### Finding a crystal with a set electron affinity among films with (001) faces that contain nitrogen

The question is which of 9 films with (001) faces that contain nitrogen has an electron affinity of 4.8 eV, within 0.1 eV. I answer it by calculating the candidates one after another with PBE in the unnamed code. Here are the known values of the mean nearest-neighbour distance for the candidates, taken from earlier calculations.

\begin{tabular}{lrrr}
\hline
candidate & crystal structure & film & mean nearest-neighbour distance (Å) \\
\hline
ScAlN2(001) & – & 9 Å, Al at the surface & 2.0667 \\
Sc3Al2N5(001) & – & 11 Å, Al at the surface & 2.1080 \\
Sc3In2N5(001) & – & 11 Å, In at the surface & 2.2482 \\
SiGeN2O(001) & P2\_1 & 9.7 Å & 1.7092 \\
Y2Sc3N5(001) & – & 11 Å, Y at the surface & 2.2521 \\
ScInN2(001) & – & 9 Å, In at the surface & 2.2473 \\
YSc2N3(001) & Cmcm & 9.3 Å & 2.2056 \\
ScN(001) & rock salt & 6.8 Å & 2.1993 \\
YScN2(001) & – & 9 Å, Y at the surface & 2.2510 \\
\hline
\end{tabular}

Among films with (001) faces that contain nitrogen, earlier results show that a larger mean nearest-neighbour distance mostly goes with a smaller electron affinity. I let this guide which candidate to try. I started with Sc3In2N5(001). Its electron affinity comes out as 3.7 eV. The value is below the target. I therefore chose ScAlN2(001), with its smaller mean nearest-neighbour distance of 2.0667 Å, and got 4.8 eV. This crystal is the one that matches the target of 4.8 eV, so the search is complete.